## The biaxial strain in the (001) plane at which KTiCuN2 (P-4m2) reaches a given mean nearest-neighbour distance

At what biaxial strain in the (001) plane does the mean nearest-neighbour distance of KTiCuN2 (P-4m2) come to 2.133 Å, within 0.001 Å? This is answered by calculations with LDA, carried out in Quantum ESPRESSO. The settings covered by the runs are -0.5, 0, +0.5 and +1 %. No other settings can be checked with this data.

The first run, at 0 %, gives 2.137 Å. At this point the value is too high. The search continues on the side given by the fact that stretching a crystal usually moves its atoms apart, which leads to -0.5 % and a result of 2.133 Å. That lies close enough to the target of 2.133 Å, so no further runs are needed.